## Which strain along [100] under uniaxial stress gives TiNbSi4 (F222) the uniaxial stress we want

Take TiNbSi4 (F222). Which strain along [100] under uniaxial stress gives it a uniaxial stress of 2.541 GPa, to within 0.600 GPa? We'll find out by running PBEsol in the unnamed plane-wave code. The choices are -1.6, -0.8, +0.8 and +1.6 %. Those are the only settings we can run.

First run: -1.6 %. Result: -6.032 GPa. Our value is too low. Because more stretching needs more tensile stress, the next step is +0.8 %. It gives 2.779 GPa. This one is within the tolerance. So we are finished. It took two runs. Interpolating between runs, exactly 2.541 GPa would come at roughly +0.735 %.